We want the biaxial strain in its plane at which the minimum direct gap of Ge4Te2SeS (single layer) comes to 0.65 eV, give or take 0.01 eV. Calculations with rev-vdW-DF2 in VASP 6.6.1 should tell us. We can run the calculations at 0, +1, +2 and +3 % and at no other settings.

Starting point: +3 %, which gives 0.81 eV. Run one was already at the end of the range, and the value was too high. That leaves one direction to go, so the next run used +1 %. Result: 0.70 eV. From the last two runs, a linear estimate lands at about +0.1 %. The closest setting we can use is 0 %. Result: 0.65 eV. That result is within the tolerance, which wraps up the search after three runs.